### Setting the biaxial strain in its plane for a target maximum atomic spin moment in NbCrSe4 (single layer)

The task is to find the biaxial strain in its plane at which NbCrSe4 (single layer) has a maximum atomic spin moment of 2.211 μB, within 0.009 μB. Calculations with PBEsol, run in Quantum ESPRESSO 7.5, provide the answer. The available runs cover -1.2, 0, +1.2 and +2.4 % and nothing in between.

The search opens at 0 %, where the result is 2.265 μB.
The result lies above the target, and one run cannot tell whether to raise or lower the setting. A second run at +1.2 % probes this and gives 2.317 μB.
Drawing a straight line through the last two points puts the target near -1.2 %. The closest setting we can use is -1.2 %, and it yields 2.207 μB.
This lies close enough to the target to end the search.

Here are all the runs from this search, in the order they were carried out.

| strain (%) | max. spin moment of an atom (μB) |
|---|---|
| 0 | 2.265 |
| 1.2 | 2.317 |
| -1.2 | 2.207 |